Target: a density of 8.6 g/cm³, within 0.1 g/cm³, from a pool of 12 crystals of space group P4mm that contain nitrogen. Each run covers one candidate, using r2SCAN in the unnamed code. For guidance, the known mean atomic mass of every candidate is listed here.

| candidate | mean atomic mass (u) |
|---|---|
| HfTi2MoN4 | 53.28 |
| Nb2CrWN2 | 74.94 |
| ZrNbCN | 52.54 |
| ZrHf2TiN4 | 69.01 |
| Zr2Nb2CN3 | 52.79 |
| HfTi3CN3 | 47.02 |
| HfTaNb2N4 | 75.16 |
| ZrTiMo2N4 | 48.38 |
| HfTiCN | 63.09 |
| Ti2TaWN2 | 81.42 |
| ZrTi2NbN4 | 41.99 |
| TiTaNb2N4 | 58.83 |

Earlier results for crystals of space group P4mm that contain nitrogen show that those with a higher mean atomic mass mostly have a higher density. This guides the choice of candidates. Starting from ZrTi2NbN4, the calculated density is 6.6 g/cm³. The value lies below the target. Next is TiTaNb2N4, whose mean atomic mass of 58.83 u is higher, and it gives 9.4 g/cm³. A linear estimate based on the last two results gives a mean atomic mass of about 54.02 u. Of the remaining crystals, HfTi2MoN4 is closest at 53.28 u, and its result is 8.6 g/cm³. This crystal is the one sought, so the search ends after three runs.